### Finding the share of Si replaced by Sn that gives SiGe (wurtzite) a specified Debye temperature

The task is to find the share of Si replaced by Sn at which the Debye temperature of SiGe (wurtzite) reaches 361 K, within 10 K. This is answered by calculations with PBEsol in the unnamed plane-wave code. Runs are possible at 0, 33.3, 50, 83.3 and 100 %, and at no intermediate or other setting.

The search begins at 83.3 %, where the result is 274 K. The value is too low, and with only one run the direction is undetermined. The second run, at 33.3 %, gives 365 K. This is within the tolerance, and the search ends here. By interpolation between the runs, a value of exactly 361 K corresponds to about 35.5 %.